**WMoN2 (P6_3/mmc): adjusting biaxial strain in the (0001) plane to reach a chosen mean nearest-neighbour distance**

The question here is which biaxial strain in the (0001) plane gives WMoN2 (P6_3/mmc) a mean nearest-neighbour distance of 2.176 Å, within 0.001 Å. We calculate the mean nearest-neighbour distance with PET-MAD-S 1.6, using UPET. Our runs are limited to the settings -1.5, 0, +1.5 and +3 %.

At 0 %, our first run yields 2.157 Å.
The current value is too low, and stretching a crystal usually moves its atoms apart. The next setting is therefore +1.5 %. It returns 2.167 Å.
A straight line through the last two runs reaches the target at about +2.9 %. The nearest available setting is +3 %, which gives 2.176 Å.
Since the value is within the tolerance, the search ends.